# Worked example: the pressure at which FeS2 (Pa-3) reaches a given volume per atom

For FeS2 (Pa-3) we seek the pressure that brings its volume per atom to 13.21 Å³, allowing a tolerance of 0.06 Å³. The calculations are run with PBE in GPAW. The calculations can be carried out only at the following settings: 0, 5, 10, 15 and 20 GPa.

A first calculation at 15 GPa yields 12.24 Å³. Our value is too low at this stage. Since pressure lowers the volume per atom, the next setting to try is 10 GPa, and it gives 12.53 Å³. A straight line through the last two runs reaches the target at about −1.7 GPa. The nearest available setting is 0 GPa, which gives 13.24 Å³. That result is close enough to the target of 13.21 Å³, and the search ends after three runs.